A crystal is sought among 15 crystals that contain oxygen whose band gap lies within 0.2 eV of 3.6 eV. The candidates are calculated in turn with PBE, run in VASP.

Earlier calculations have already determined the formation energy of each candidate. These values are listed here.

| candidate | formation energy (eV/atom) |
|---|---|
| BaSrTaInO6 (F-43m) | -2.657 |
| ZnCdO2 (R-3m) | -1.118 |
| Sr2ZrHfO6 (Pmna) | -3.360 |
| Fe4O5 (Cmcm) | -1.031 |
| Rb6IClO2 (P4/mmm) | -1.275 |
| BaSr2Sn3O9 (P-3m1) | -2.182 |
| LaLuSc2O6 (P4/mmm) | -3.137 |
| Li2TaNbO6 (Pmm2) | -2.608 |
| PtRhO4 (Pmmm) | -0.645 |
| CdCuSn2O4 (Imm2) | -0.910 |
| Y2TaNbO8 (Immm) | -3.111 |
| BaCaFe2O6 (P4/mmm) | -1.919 |
| La2YGaO6 (R-3) | -3.046 |
| NaSbO3 (Pnma) | -1.555 |
| SrCaRu2O6 (Fm-3m) | -1.738 |

For crystals that contain oxygen, earlier results suggest that a higher formation energy usually comes with a smaller band gap, so the choice follows that trend. We start with BaCaFe2O6, which gives 0.0 eV. This is too low, so a crystal with a lower formation energy is taken next: Sr2ZrHfO6, with -3.360 eV/atom. It gives 3.7 eV. Since this value is within the tolerance of the target, the crystal is the one sought, found after two runs.